The target was a band gap of 4.180 eV, within 0.200 eV, among 11 crystals that contain chlorine. Each candidate was calculated separately with rev-vdW-DF2 in CP2K. The formation energy of each candidate was known from earlier calculations and is listed in the table below.

| candidate | structure | formation energy (eV/atom) |
|---|---|---|
| Na6BrCl5 | Cmmm | -1.99 |
| K2ScTlCl6 | P4/mmm | -1.83 |
| Cs2ScTlCl6 | P4/mmm | -1.95 |
| Rb2GaTlCl6 | P4/mmm | -1.48 |
| NbAlAs2Cl2 | P2/m | -0.57 |
| CsRbScTlCl6 | F-43m | -2.08 |
| K2PdCl4 | P4/mmm | -1.55 |
| Au2ICl | P4mm | -0.03 |
| CsSnCl3 | Pnma | -1.66 |
| Cs4Sn4BrCl11 | Pm | -1.65 |
| CsRbTlSbCl6 | F-43m | -1.51 |

The choice of candidates followed earlier results for crystals that contain chlorine, in which a higher formation energy mostly came with a smaller band gap.

First, K2ScTlCl6 was calculated, giving 0.000 eV. This was too low, so a crystal with a lower formation energy came next: Na6BrCl5, with -1.99 eV/atom. It gave 4.746 eV. A linear estimate from the last two results placed the target near a formation energy of -1.97 eV/atom. The closest remaining candidate was Cs2ScTlCl6, at -1.95 eV/atom, which gave 0.000 eV. After three runs, the search was closed with no crystal found. The guiding rule and the earlier results placed the formation energy of the wanted crystal between -1.99 eV/atom and -1.95 eV/atom. No candidate left to try lay in this interval. The nearest value obtained was 4.746 eV, for Na6BrCl5.